The biaxial strain in the (0001) plane at which Ca3BBr3N2 (R32) reaches a target volume per atom

The aim is to find the biaxial strain in the (0001) plane that gives Ca3BBr3N2 (R32) a volume per atom of 25.371 Å³, to within 0.050 Å³. We run calculations with r2SCAN in VASP 6.6.1 to find it. Only the following settings are possible for the runs: 0, +1, +2 and +3 %.

The first result, at +3 %, is 25.710 Å³. The value so far is too high. We know that stretching a crystal usually gives it more volume. So the next run used +1 %. It gave 25.060 Å³. From the last two runs, a straight line puts the target near +2.0 %. We use +2 %, which is nearest. This gives 25.381 Å³. This is within the tolerance, and the search is finished.

Table of all runs, in the order they were carried out:

| strain (%) | volume per atom (Å³) |
|---|---|
| 3 | 25.710 |
| 1 | 25.060 |
| 2 | 25.381 |